Which of the 11 crystals of space group C2/m has a density of states near the Fermi level of 0.185 states/eV per atom, within 0.010 states/eV per atom? To answer this, candidates were calculated one after another with PBEsol in CP2K. The structures were not relaxed in this step but had already been optimised with r2SCAN. For each candidate the mean atomic mass is already available, and the values are listed below.

```
candidate   mean atomic mass (u)
Ta4Ru2N3                     108
TaNbC2                        74
Ta3NbC4                       85
Sr2HfRuO6                     55
Ta6Nb                        168
NaNiO2                        28
Zr2HfTiN4                     58
TiNbCN                        42
NbW2Mo3                      125
ZrHf3N4                       85
HfTiMo2Si4                    66
```

Earlier data for crystals of space group C2/m suggest that the mean atomic mass and the density of states near the Fermi level vary together: where the mean atomic mass is higher, the density of states near the Fermi level is mostly higher as well. The choice of candidates followed this pattern.

NbW2Mo3 was calculated first, with a density of states near the Fermi level of 0.475 states/eV per atom. With the result above the target, the search moved to Ta3NbC4, whose mean atomic mass is lower at 85 u, and obtained 0.332 states/eV per atom. A linear estimate based on the two latest results puts the target near a mean atomic mass of 44 u. The nearest remaining candidate is TiNbCN, with 42 u, which yielded 0.358 states/eV per atom. Contrary to the rule of thumb, the value for TiNbCN lies further from the target, so the mean atomic mass is not all that matters. The search was continued. To lower the value, a candidate with a lower mean atomic mass was selected. NaNiO2, with 28 u, gave 0.184 states/eV per atom. The search therefore converged on NaNiO2, which gave 0.184 states/eV per atom, after four runs.